Among 9 crystals that contain oxygen, I searched for one with a refractive index of 2.028, within 0.030. The calculations used PBEsol in the unnamed code, one candidate per run. Here is the minimum direct gap of each candidate, taken from earlier calculations.

```
candidate         minimum direct gap (eV)
SiO2 (Pa-3)                          4.38
Ga4CN2O (I-42m)                      1.64
MgNb2O6 (C2/m)                       3.94
Li3TaO4 (Pmn2_1)                     5.48
CaCdSi2O6 (C2/c)                     3.80
Ba2ZrPbO6 (I4/m)                     2.22
CdTiO3 (R-3)                         3.13
BeO (P4_2/mnm)                       7.13
Na3Y2ScO6 (C2/m)                     4.46
```

Earlier results tell us something about crystals that contain oxygen. When the minimum direct gap is larger, the refractive index is mostly lower. I relied on that.

I started with Ba2ZrPbO6, which gives 2.304.

The result is above the target. I moved to a crystal with a larger minimum direct gap, MgNb2O6 with 3.94 eV. It comes out at 2.114.

A straight line through the last two results puts the target at a minimum direct gap of about 4.72 eV. Na3Y2ScO6 comes nearest among those left, at 4.46 eV. It gives 1.926.

The linear estimate from the last two results points to a minimum direct gap near 4.18 eV. The closest remaining candidate is SiO2, with 4.38 eV. Its result is 2.016.

This is the one. The search among the crystals stops here.